## Finding the strain along [010] under uniaxial stress that gives Cd3HgTe4 (Pm) a chosen volume per atom

The task is to find the strain along [010] under uniaxial stress at which the volume per atom of Cd3HgTe4 (Pm) reaches 36.704 Å³, within 0.030 Å³. We answer this with SevenNet-0 calculations in SevenNet 0.13.0. Calculations are available only at the following settings: -3, -1.5, 0, +1.5 and +3 %.

At 0 %, the first calculation gives 36.576 Å³. The current value is too low. Since stretching a crystal usually gives it more volume, the next setting has to lie on the side that corrects this, which is +3 %. It gives 36.831 Å³. Drawing a straight line through the last two results, we expect the target near +1.5 %. We run the closest available setting, +1.5 %, and get 36.716 Å³. Since this is close enough to 36.704 Å³, within the tolerance, no further runs are needed. The search took three runs in total.